Looking through crystals of space group R3 for a given formation energy

Here we search among 12 crystals of space group R3 for one with a formation energy of -0.5061 eV/atom, within 0.0800 eV/atom. Each candidate is calculated in turn with revTPSS in VASP 6.6.1. For each candidate, the mean nearest-neighbour distance is available from previous calculations and is listed below.

```
candidate   mean nearest-neighbour distance (Å)
Li2ZrTeO6                                1.9606
GaIn3S6                                  2.5069
Li2TiTeO6                                1.9304
Al3Ga3WO12                               1.8980
Sc3Ga3WO12                               1.9402
Ru4Si3Ge                                 2.4038
Ga3In3WO12                               1.9566
Ni4Si3Ge                                 2.3560
Li2HfTeO6                                1.9575
Co4Si3Ge                                 2.3144
Al3InO6                                  1.9027
Li2SnTeO6                                1.9594
```

To choose the next candidate, we rely on a trend seen in earlier results for crystals of space group R3: a larger mean nearest-neighbour distance mostly comes with a higher formation energy.

The first candidate is Li2SnTeO6, and its formation energy comes out as -1.6180 eV/atom. Too low, so we move to a larger mean nearest-neighbour distance and try Co4Si3Ge (2.3144 Å). Its result is -0.6217 eV/atom. Drawing a straight line through the last two points, we expect the target at a mean nearest-neighbour distance of roughly 2.3556 Å. Ni4Si3Ge, with 2.3560 Å, is nearest among those left. Its result is -0.4539 eV/atom. So this is the crystal in question, and no further candidates need to be checked.